Searching among crystals of two elements for a given mean nearest-neighbour distance

Which of 13 crystals of two elements has a mean nearest-neighbour distance of 3.14 Å, within 0.04 Å? To find out, the mean nearest-neighbour distance is calculated with PET-OMat-S in UPET for one candidate at a time. Each candidate's mean atomic mass is known beforehand and appears in the table below.

| candidate | mean atomic mass (u) |
|---|---|
| PbBi3 (Cm) | 208.53 |
| Li2Pt3 (R-3m) | 119.82 |
| RuSe4 (C2/m) | 83.39 |
| Mn3Co (P4/mmm) | 55.94 |
| CoRh (CsCl type) | 80.92 |
| Zr2N (rutile) | 65.48 |
| Ti2Ni (I4/mcm) | 51.48 |
| NiH (rock salt) | 29.85 |
| Mn3Ga (I4/mmm) | 58.63 |
| Zn2Bi (P6/mmm) | 113.25 |
| V2C (CdI2 type) | 37.96 |
| Sc5Pb3 (P6_3/mcm) | 105.80 |
| CoCu (Cmmm) | 61.24 |

Earlier results for crystals of two elements show that those with a higher mean atomic mass mostly have a larger mean nearest-neighbour distance. This trend guides the choice of candidates. We begin with Zr2N, which gives 2.27 Å. Being too low, the value points to a higher mean atomic mass. Accordingly, PbBi3 (208.53 u) is calculated next, giving 3.12 Å. That matches the target of 3.14 Å within the tolerance, so this is the crystal that was looked for.